# Adjusting biaxial strain in the (010) plane to reach a set mean nearest-neighbour distance for CdHg3O4 (Pm)

At which biaxial strain in the (010) plane does the mean nearest-neighbour distance of CdHg3O4 (Pm) come to 2.0601 Å, within 0.0010 Å? This is determined by calculations with LDA in CP2K 2026.2. No settings other than -2, -1, 0, +1 and +2 % can be run.

The first run, at 0 %, gives 2.0560 Å. The result so far is too low, and stretching a crystal usually moves its atoms apart. On that basis the search continues with +2 %, which returns 2.0684 Å.

A straight line through the last two runs reaches the target at about +0.7 %. The nearest available setting, +1 %, gives 2.0627 Å. The search stops here without a result inside the tolerance. The target, 2.0601 Å, falls between the values from the neighbouring settings 0 % and +1 %. Setting +1 % gives the closest value, 2.0627 Å. By linear interpolation, the target would be reached at about +0.6 %.